Screening crystals of space group P-6m2 by phonon-limited resistivity at 300 K

The task is to find, among 8 crystals of space group P-6m2, one with a phonon-limited resistivity at 300 K of 20.0 μΩ cm within 0.2 μΩ cm. Each candidate is calculated in turn with PBEsol in the unnamed code. The Drude plasma energy of each candidate is known from earlier calculations:

\begin{tabular}{lr}
\hline
candidate & Drude plasma energy (eV) \\
\hline
Mo2SiP & 4.298 \\
TaNb2CN2 & 3.995 \\
Ta2NbCN2 & 3.963 \\
W2SiC & 4.216 \\
Rh3Mo & 6.194 \\
Mo2SbP & 4.961 \\
InAu2Sb & 6.416 \\
Ru5Mo & 7.236 \\
\hline
\end{tabular}

Among crystals of space group P-6m2, a higher Drude plasma energy has mostly gone with a lower phonon-limited resistivity at 300 K in earlier results, so the search uses this as a guide.

For TaNb2CN2, the first candidate, the calculation gives 17.7 μΩ cm. That is too low, so a crystal with a lower Drude plasma energy comes next: Ta2NbCN2, with a Drude plasma energy of 3.963 eV. It gives 19.9 μΩ cm. Here the crystal meets the target of 20.0 μΩ cm, and no further candidates need checking.